Identification of a crystal with a specified effective electron mass among crystals of four elements

This section describes a search among 8 crystals of four elements for an effective electron mass of 0.43 mₑ, with a tolerance of 0.02 mₑ. Calculations are performed with PBEsol in CP2K, one candidate at a time. The geometries are those obtained from an earlier relaxation with HSE06. Below, each candidate is listed with its minimum direct gap from earlier calculations.

```
candidate           minimum direct gap (eV)
Cd4SiGeO8 (P2/m)                       0.74
Cd4SiSnO8 (P2/m)                       0.67
Ba3Zr2TiO9 (P-3m1)                     2.67
Ba3Zr2PbO9 (P-3m1)                     3.34
Zn2SiSnO6 (R3)                         2.51
LaLuAl2O6 (P4/mmm)                     3.27
Zn2GeSnO6 (R3)                         1.97
LuYAl2O6 (P4/mmm)                      3.15
```

Candidates are selected using a trend found in earlier results for crystals of four elements: those with a larger minimum direct gap mostly have a larger effective electron mass.

1. As the first candidate, Zn2SiSnO6 is calculated, and its effective electron mass comes out as 0.25 mₑ.
2. A larger minimum direct gap is sought in the next candidate because the last result lies below the target. This leads to LaLuAl2O6, with 3.27 eV, which gives 0.43 mₑ.

This is within the tolerance around the target of 0.43 mₑ, so this crystal is the one sought. The search is ended after two runs.